Which of these 12 crystals that contain gallium reaches a density of 2.8 g/cm³, to within 0.2 g/cm³? To find out, we run PBEsol calculations in GPAW 26.7.0, one crystal after another.

To guide the choice, here is the known mean atomic mass of each candidate.

```
candidate    structure  mean atomic mass (u)
Ga2Cu2Te3S          C2                 85.17
GaMo4S8          F-43m                 54.62
GaAlN2           P-6m2                 31.18
GaAuTe2         I4/mcm                130.47
Al2Ga2SbAs3       Amm2                 67.49
AlGa5As2P4        P3m1                 54.11
RbGaH4           I-4m2                 26.54
Al2GaIn2As5         C2                 72.79
Zn4GaRe          F-43m                 86.24
CaGa2S4           Cccm                 43.97
MgZrGaRu         F-43m                 71.58
GaSnSbS4         I-4m2                 62.63
```

Among crystals that contain gallium, a higher mean atomic mass has mostly gone with a higher density in earlier results, and the search uses this to choose candidates.

1. To begin, we calculate AlGa5As2P4 and obtain 4.2 g/cm³.
2. Too high, so we pick a candidate with a lower mean atomic mass. GaAlN2 has 31.18 u and gives 4.9 g/cm³.
3. This did not go as the rule of thumb suggested: GaAlN2 took us further from the target, so there is more to it than the mean atomic mass. We need to come down, so we try RbGaH4, whose mean atomic mass of 26.54 u is lower. The calculation gives 2.7 g/cm³.

Since the value is within the tolerance, this is the crystal the search was meant to find.